# Searching among crystals that contain antimony for a crystal with a given Grüneisen parameter

Question: which of these 15 crystals that contain antimony reaches a Grüneisen parameter of 1.69, within 0.05? I answer it by calculating candidates one by one with PBEsol in VASP.

Earlier calculations give the shear modulus of each candidate, as listed below.

| candidate | shear modulus (GPa) |
|---|---|
| GaIn2SbAs2 (I-4m2) | 25.97 |
| Al2SbP (P3m1) | 34.00 |
| Al3GaSb4 (P-43m) | 29.35 |
| Ga2InSb3 (Imm2) | 26.33 |
| ScPdSb (half-Heusler) | 51.22 |
| K2AuSb (Cmcm) | 8.77 |
| KZnSb (P4/nmm) | 13.58 |
| In3SbAsP (Cm) | 25.71 |
| LaAgSb2 (P4/nmm) | 35.66 |
| TiNiSb (half-Heusler) | 64.10 |
| La4SbP3 (Pm-3m) | 41.11 |
| PdSbS (P2_13) | 38.70 |
| LuPtSb (half-Heusler) | 55.02 |
| Ga2SbAs (P3m1) | 33.48 |
| In2SbAs (P3m1) | 21.61 |

I choose using a trend from earlier results for crystals that contain antimony: where the shear modulus is higher, the Grüneisen parameter is mostly larger as well.

1. First I calculate LuPtSb: 1.79.
2. The value is too high, so the next candidate is ScPdSb, with a lower shear modulus of 51.22 GPa. It yields 1.70.

With this I have found the crystal for the target of 1.69 after two runs.